Target: a mean nearest-neighbour distance of 2.5578 Å for LiAlGe (half-Heusler), tolerance 0.0010 Å. Variable: share of Ge replaced by Si. Calculations: PBEsol in Quantum ESPRESSO 7.5. Runs are available only at the following settings: 0, 25, 50, 75 and 100 %.

The first run, at 25 %, gives 2.5614 Å. Since the result exceeds the target and a single point gives no direction, a probe at 0 % follows. It returns 2.5770 Å. The step increased the deviation. Going the other way, to 50 %, gives 2.5576 Å. The target of 2.5578 Å is met within tolerance, and the search stops here.